The task: find the biaxial strain in the (100) plane at which Si2GeN4 (Pm) has a band gap of 3.841 eV, to within 0.002 eV. Each run is a PBEsol calculation in VASP. Keep in mind that runs can be done at -3, -2, -1 and 0 % and nowhere in between.

A first run at 0 % gives 3.648 eV.
The first result, taken at an end of the range, was too low. That leaves settings on one side only, so we go on with -2 %, which yields 3.838 eV.
The step helped but was too short. Continuing to -3 % gives 3.842 eV.
This is within the tolerance, so the search stops here.